On the pressure required for a given bulk modulus of HfO2 (P4_2/nmc)

To find the pressure at which HfO2 (P4_2/nmc) has a bulk modulus of 218 GPa (within 2 GPa), I ran a series of r2SCAN calculations in VASP. No settings other than 0, 2.5, 5 and 7.5 GPa can be used for the runs.

At 0 GPa, the calculation gives 208 GPa.

Since the starting point was an extreme setting and the result was too low, the search can only move in one direction. The next candidate is 2.5 GPa, and it yields 218 GPa.

With the result inside the tolerance, the search stops at this point.